The goal is a density of 6.595 g/cm³ for ZrMn6Al3As3 (P-6m2), within 0.020 g/cm³. We vary the biaxial strain in the (0001) plane and calculate each setting with PBEsol in VASP. The workflow accepts only 0, +1.5, +3 and +4.5 % as settings, so the answer has to come from this list.

We start at 0 % and get 6.747 g/cm³. The current value is too high. Physics tells us that stretching a crystal usually lowers its density. On that basis we pick +1.5 % next and get 6.583 g/cm³. This lies within the tolerance, so the search stops here after two runs. Exactly 6.595 g/cm³ would come at about +1.39 %, by interpolation between the runs.